Choosing pressure to set the lattice parameter a of KCl (rock salt)

I search for the pressure that brings the lattice parameter a of KCl (rock salt) to 5.8194 Å ± 0.0200 Å, calculating with r2SCAN in VASP. I can run calculations only at the following settings: 0, 2, 4 and 8 GPa.

At 4 GPa, the result is 5.9944 Å. The value so far is too high. Since pressure usually shortens the lattice parameters, I moved to 8 GPa, which gives 5.8214 Å. It matches the target of 5.8194 Å within the tolerance. Search complete.